# A search over the share of Sb replaced by As for a wanted formation energy of AlIn4Sb5 (I-4)

Target: a formation energy of −0.2447 eV/atom for AlIn4Sb5 (I-4), within 0.0080 eV/atom, reached by adjusting the share of Sb replaced by As. Method: PBE, in VASP 6.6.1. The possible settings for a run are limited to 0, 20, 60, 80 and 100 %, so the answer has to be found among these values.

Starting at 0 %, the result is −0.1313 eV/atom. The value obtained at the extreme setting used first is too high. This leaves only the settings on one side to be examined, beginning with 60 %, for which the calculation gives −0.2118 eV/atom. The last two runs, joined by a straight line, point to roughly 85 %. The closest setting that can be used is 80 %, and it yields −0.2474 eV/atom. That is within the tolerance, and no further run is needed.